### Tuning the mean nearest-neighbour distance of La2ScAlO6 (P4/mmm) by pressure

This brief looks for the pressure at which La2ScAlO6 (P4/mmm) has a mean nearest-neighbour distance of 2.054 Å, to within 0.003 Å. The calculations use PBE and are run with VASP. For reference, the available settings are 0, 5, 10 and 20 GPa, and no others.

The search starts at 0 GPa, with a result of 2.089 Å. A value that is too high calls for a change of setting, and pressure usually brings the atoms closer together. The next choice is 5 GPa, with a result of 2.071 Å. A linear estimate based on the two most recent runs points to about 9.7 GPa. Running at the nearest setting, 10 GPa, gives 2.055 Å. The value of 2.055 Å at 10 GPa is close enough to 2.054 Å, so the search ends here after three runs.

Each run mentioned above is listed here, from first to last.

```
pressure (GPa)  mean nearest-neighbour distance (Å)
0                                             2.089
5                                             2.071
10                                            2.055
```